Our goal is a transverse speed of sound of 2.6 km/s, within 0.1 km/s, among 11 crystals of space group F-43m. We run PBE in VASP on one candidate at a time.

We already know the mean atomic mass of all candidates. Here it is:

| candidate | mean atomic mass (u) |
|---|---|
| CsLiCrO4 | 37 |
| CsKSnCl6 | 56 |
| MgZnIn4O8 | 48 |
| MgZnAl4O8 | 23 |
| HfGeO4 | 53 |
| MgZnGa4O8 | 35 |
| TaMnAlRh | 91 |
| CsRbSnI6 | 122 |
| Zr5SiN8 | 43 |
| BaSrLiReO6 | 51 |
| MgGa4CdO8 | 39 |

Among crystals of space group F-43m, a higher mean atomic mass mostly goes with a lower transverse speed of sound, according to earlier results. That helps us decide which candidate to try. Our first candidate, CsKSnCl6, gives a transverse speed of sound of 1.2 km/s. We are below the target. The next crystal, MgZnAl4O8, has a lower mean atomic mass (23 u) and gives 5.0 km/s. The last two results give a linear estimate of about 44 u for the mean atomic mass. Of the crystals still left, Zr5SiN8 is closest at 43 u. Its result is 3.8 km/s. Fitting a straight line to the last two results gives a mean atomic mass of about 63 u. The best match left is HfGeO4 (53 u), which comes out at 2.3 km/s. Drawing a straight line through the last two points, we expect the target near a mean atomic mass of 51 u. We pick BaSrLiReO6 (51 u), the nearest remaining, and get 2.7 km/s. This crystal meets the target of 2.6 km/s within the tolerance, so we stop after five runs.